# Selecting from crystals that contain hafnium by volume per atom

Here the question is which of 17 crystals that contain hafnium reaches a volume per atom of 14.17 Å³, within 0.50 Å³. The candidates are calculated with rVV10 in the unnamed plane-wave code, one at a time.

The mean atomic mass is already known for every candidate and is listed in the table below.

```json
[
  {"candidate": "CaHfBr6", "structure": "Pmma", "mean atomic mass (u)": 87.25},
  {"candidate": "Zr2HfTe2Se2S2", "structure": "C2", "mean atomic mass (u)": 93.13},
  {"candidate": "HfMoTe2Se2", "structure": "P2/m", "mean atomic mass (u)": 114.60},
  {"candidate": "HfVS4", "structure": "C2/m", "mean atomic mass (u)": 59.61},
  {"candidate": "HfWTe2Se2", "structure": "P3m1", "mean atomic mass (u)": 129.25},
  {"candidate": "HfWS4", "structure": "P-6m2", "mean atomic mass (u)": 81.76},
  {"candidate": "HfPtSe4", "structure": "P2/m", "mean atomic mass (u)": 114.91},
  {"candidate": "Sr2HfSnO6", "structure": "P4/mmm", "mean atomic mass (u)": 56.84},
  {"candidate": "ZrHf2Se5S", "structure": "P3m1", "mean atomic mass (u)": 97.24},
  {"candidate": "Hf2TeS3", "structure": "P3m1", "mean atomic mass (u)": 96.79},
  {"candidate": "HfTeS", "structure": "P3m1", "mean atomic mass (u)": 112.72},
  {"candidate": "HfGe3Sn2O9", "structure": "P4mm", "mean atomic mass (u)": 51.85},
  {"candidate": "Hf3SeS5", "structure": "R3", "mean atomic mass (u)": 86.08},
  {"candidate": "HfSe2", "structure": "CdI2 type", "mean atomic mass (u)": 112.14},
  {"candidate": "HfWTe3S", "structure": "P3m1", "mean atomic mass (u)": 129.53},
  {"candidate": "Hf3TiTe8", "structure": "R-3m", "mean atomic mass (u)": 133.68},
  {"candidate": "HfWTe2S2", "structure": "P3m1", "mean atomic mass (u)": 113.61}
]
```

For crystals that contain hafnium, a higher mean atomic mass has mostly gone together with a larger volume per atom in earlier results. We use this to decide which candidate to try.

For the first candidate, HfPtSe4, the volume per atom is 24.12 Å³.

This is too high, so a crystal with a lower mean atomic mass comes next: HfVS4, with 59.61 u. It gives 20.40 Å³.

Too high. HfGe3Sn2O9, with a lower mean atomic mass of 51.85 u, comes next. It yields 13.93 Å³.

This matches the target within the tolerance, so this crystal is the one we were looking for.